The task was to determine at which share of Hf replaced by Zr ScHf4AlN2 (P-6m2) has a density of 10.3 g/cm³ to within 0.2 g/cm³. I answered it with PBEsol runs in GPAW 26.7.0. I can only run calculations at the following settings: 0, 25, 50, 75 and 100 %.

The first run, at 25 %, gave 9.1 g/cm³. The value is below the target. To find the direction, I tried 75 %, which gave 6.8 g/cm³.

Wrong direction. The run at 0 %, on the other side, gave 10.3 g/cm³. The result lies within the tolerance of the target, so no further runs are needed.